### Selecting from films with (010) faces that contain selenium by ionisation energy

The aim is to find, among 11 films with (010) faces that contain selenium, one with an ionisation energy of 5.5 eV (tolerance 0.1 eV). Candidates are calculated one by one using r2SCAN in GPAW.

For each candidate, the band gap is already known from earlier calculations and is given here.

```
candidate	crystal structure	film	band gap (eV)
Cd5Se2S3(010)	Cm	4.2 Å	2.37
HfTiSe4(010)	P2_1/m	7.7 Å	1.01
GeSe2O6(010)	P2_1/c	7.0 Å	3.80
Ge6TeSe5(010)	Cm	11.9 Å	1.00
Al2Se3(010)	Cc	13.4 Å	2.42
BaSe2(010)	C2/c	4.8 Å	1.62
BiSeI(010)	Pnma	4.2 Å	2.38
LiInSe2(010)	Pna2_1	8.4 Å	2.33
Mg3SnPb2Se6(010)	C2/m	12.4 Å	1.15
ZnCu2GeSe2S2(010)	Pmn2_1	13.2 Å	0.91
ZrHfSe4(010)	P2_1/m	4.0 Å	1.85
```

Earlier work on films with (010) faces that contain selenium suggests that their band gaps and ionisation energies mostly rise together, a larger band gap going with a higher ionisation energy. That guided the selection here.

ZnCu2GeSe2S2(010) is calculated first and gives 5.0 eV. As the result falls short of the target, the next candidate has a larger band gap. BaSe2(010) (1.62 eV) yields 5.5 eV. As this is close enough to the target of 5.5 eV, no further crystals were examined.